Which pressure gives H4C5 (P2_1/c) the wanted minimum direct gap?

The aim is a minimum direct gap of 3.050 eV for H4C5 (P2_1/c), within 0.006 eV, by changing the pressure. Each setting was calculated with LDA, using GPAW 26.7.0. For the crystal structures, a relaxation with another method, HSE06+D3, was done first. One thing to be aware of is that the setting cannot be varied freely. Runs are possible at 0, 0.5, 1 and 1.5 GPa and at no other values.

Starting at 0 GPa, the value is 3.142 eV. Starting at an extreme setting has a useful consequence here: the value was too high, so every remaining candidate lies on the same side. The next run used 1 GPa and returned 3.052 eV. This result is within the tolerance, which ends the search.